The target is an elastic constant C33 of 551.92 GPa with a tolerance of 10.00 GPa, among 13 crystals of three elements. Calculations use PET-MAD-S 1.6 in UPET, one candidate at a time. From earlier calculations, the candidates have the following mean nearest-neighbour distances:

```
candidate  structure  mean nearest-neighbour distance (Å)
HfTiN2         P-3m1                                2.188
Ta6CN2          P312                                2.161
Al4Sb3As        P3m1                                2.595
Au4PbP10         R3m                                2.291
Li5AgCl6       P-3m1                                2.584
Al2PtRu       P4/mmm                                2.612
Zr2Si3C5         R3m                                1.944
ScGaP2          R-3m                                2.591
CaMgH4        P4/mmm                                2.142
Si5PbN8          I-4                                1.756
BaMg2Pb       P4/mmm                                3.343
InBN2            R3m                                1.704
YHfRu2        P4/mmm                                2.839
```

Earlier results for crystals of three elements show that those with a larger mean nearest-neighbour distance mostly have a lower elastic constant C33. This guides the choice.

Al2PtRu is calculated first and gives 295.12 GPa.

Since the value falls short of the target, we pick InBN2, with a smaller mean nearest-neighbour distance of 1.704 Å. Its result is 555.33 GPa.

This is the crystal the search was looking for. It took two runs.